## Among crystals of space group Pm that contain selenium, one with the right formation energy

The search covers 12 crystals of space group Pm that contain selenium, looking for one with a formation energy of −0.380 eV/atom, within 0.030 eV/atom. Each candidate is calculated separately with r2SCAN+D3(BJ) in GPAW 26.7.0.

The following table lists the known mean atomic mass of each candidate.

| candidate | mean atomic mass (u) |
|---|---|
| Zr2Sn2Se3S5 | 68.09 |
| TaNbW2Se3S5 | 86.56 |
| YTaSe5S | 87.10 |
| Ti2Sn2Se3S5 | 60.86 |
| HfTiSn2Se3S5 | 71.75 |
| AlGa2In5Te3Se5 | 94.89 |
| NbW3Te6Se2 | 130.66 |
| Bi5Sb3Se12 | 117.89 |
| Ti2Te3Se3 | 89.43 |
| ReW3Te6Se2 | 138.44 |
| Hf2Sn2Se3S5 | 82.63 |
| LuTaSe2S2 | 96.33 |

A pattern from earlier results for crystals of space group Pm that contain selenium helps here: those whose mean atomic mass is higher mostly have a formation energy that is higher.

First up is LuTaSe2S2, which gives −1.479 eV/atom. The value is below the target, so the next choice is ReW3Te6Se2, with a higher mean atomic mass of 138.44 u, and it gives −0.191 eV/atom. A straight line through the last two results puts the target at a mean atomic mass of about 132.26 u. Of the crystals left, NbW3Te6Se2 comes nearest, at 130.66 u, and gives −0.307 eV/atom. A linear estimate from the last two results points to a mean atomic mass near 125.76 u. The closest remaining candidate is Bi5Sb3Se12, with 117.89 u, and its result is −0.370 eV/atom. That matches the target of −0.380 eV/atom within the tolerance, so the search ends with this crystal.